This search looks for the biaxial strain in the (0001) plane at which the volume per atom of Si5GeN8 (R-3m) hits 9.381 Å³ to within 0.020 Å³, using GFN1-xTB as implemented in tblite 0.8.0. Calculations can be done at 0, +0.8, +1.6 and +2.4 %, and at no other setting.

The first run, at +2.4 %, gives 9.550 Å³. Our last value was too high, and since stretching a crystal usually gives it more volume, we know where to look next. The run at +1.6 % gives 9.434 Å³. Going further in the same direction, we run at +0.8 % and obtain 9.318 Å³. The search ends without a match. The target of 9.381 Å³ lies between the results for +0.8 % and +1.6 %, which are neighbouring settings, but neither result is within the tolerance. The closer one is +1.6 %, with 9.434 Å³. A straight line between the two results reaches the target at about +1.23 %.